One at a time, candidates from 13 crystals that contain titanium are calculated with PET-OMat-S in UPET 0.3.1, until one shows a formation energy of -0.283 eV/atom within 0.050 eV/atom.

For each candidate, the mean nearest-neighbour distance is already known from earlier calculations:

```json
[
  {"candidate": "Ti6CN5 (C2/m)", "mean nearest-neighbour distance (Å)": 2.12},
  {"candidate": "Ti4BS2N (P-3m1)", "mean nearest-neighbour distance (Å)": 2.26},
  {"candidate": "TiAl6Ni (C2/m)", "mean nearest-neighbour distance (Å)": 2.66},
  {"candidate": "TiV2Cr2N5 (C2/m)", "mean nearest-neighbour distance (Å)": 2.01},
  {"candidate": "Ti2Ta2Co5Ni (P4mm)", "mean nearest-neighbour distance (Å)": 2.56},
  {"candidate": "TiAl4Ag2Mo (P4/mmm)", "mean nearest-neighbour distance (Å)": 2.73},
  {"candidate": "TiVSi4 (P2_1/m)", "mean nearest-neighbour distance (Å)": 2.48},
  {"candidate": "TiPbN2 (R-3m)", "mean nearest-neighbour distance (Å)": 2.27},
  {"candidate": "CaTiCo10 (P6/mmm)", "mean nearest-neighbour distance (Å)": 2.46},
  {"candidate": "MgTiN2 (P3m1)", "mean nearest-neighbour distance (Å)": 2.03},
  {"candidate": "Ti2CuRu (P4mm)", "mean nearest-neighbour distance (Å)": 2.59},
  {"candidate": "TiTaSi2 (R-3m)", "mean nearest-neighbour distance (Å)": 2.55},
  {"candidate": "TiGe (P4/nmm)", "mean nearest-neighbour distance (Å)": 2.60}
]
```

Among crystals that contain titanium, a larger mean nearest-neighbour distance has mostly gone with a higher formation energy in earlier results, and the search uses this as a guide. Starting with Ti2CuRu, the formation energy comes out at -0.201 eV/atom. Too high, so TiTaSi2 is tried next, with a smaller mean nearest-neighbour distance of 2.55 Å. Its result is -0.279 eV/atom. This crystal is the one that was looked for, so the search ends after two runs.